With HSE06 in the unnamed code, the ionisation energy of 10 films that contain selenium is calculated in turn to find one within 0.07 eV of 6.03 eV. Earlier calculations give the band gap of each candidate:

<table>
<tr><th>candidate</th><th>crystal structure</th><th>film</th><th>band gap (eV)</th></tr>
<tr><td>BaAgSeF(100)</td><td>P4/nmm</td><td>6.5 Å</td><td>1.8</td></tr>
<tr><td>In2CuAgTe2Se2(100)</td><td>C2</td><td>15.2 Å</td><td>1.4</td></tr>
<tr><td>Mg2CdSeS2(010)</td><td>Cmc2_1</td><td>10.7 Å</td><td>3.4</td></tr>
<tr><td>ScInSe2(11-20)</td><td>R3m</td><td>5.7 Å</td><td>1.6</td></tr>
<tr><td>Zn4BeTe2Se3(100)</td><td>Imm2</td><td>6.1 Å</td><td>2.2</td></tr>
<tr><td>Cd2SeS(110)</td><td>I-42d</td><td>8.4 Å</td><td>2.4</td></tr>
<tr><td>Mg2CdSe3(010)</td><td>Cc</td><td>19.0 Å</td><td>3.0</td></tr>
<tr><td>Cd3Hg2SeS4(100)</td><td>I-4m2</td><td>4.2 Å</td><td>2.3</td></tr>
<tr><td>InCdAgSe3(010)</td><td>Cm</td><td>6.4 Å</td><td>2.0</td></tr>
<tr><td>ZnAl4As4Se(11-20)</td><td>R3m</td><td>4.0 Å</td><td>2.7</td></tr>
</table>

Earlier results for films that contain selenium show that those with a larger band gap mostly have a higher ionisation energy. This guides the choice.

1. The first result, for ScInSe2(11-20), is 5.09 eV.
2. The value is too low, so Cd3Hg2SeS4(100) is tried next for its larger band gap of 2.3 eV. It gives 6.02 eV.

Being close enough to 6.03 eV, this crystal ends the search.